Calculations with LDA, performed in GPAW, are used to determine the strain along the line at right angles to a shortest lattice vector under uniaxial stress at which GeSnS2 (single layer) attains an electron affinity of 4.08 eV, to within 0.01 eV. The structures used here are those obtained from a previous relaxation with rev-vdW-DF2. The set of settings at which calculations were possible is limited to -1.5, -0.75, 0, +0.75 and +1.5 %.

A first run is made at 0 %, giving 4.14 eV.

Being too high, the first value calls for a second run, since the appropriate direction cannot be inferred from one result. At -0.75 %, the value is 4.11 eV.

A straight line through the preceding two runs meets the target at approximately -1.50 %. Since -1.5 % is the nearest setting available, the calculation is made there, giving 4.08 eV.

With this result inside the tolerance, the search is complete after three runs.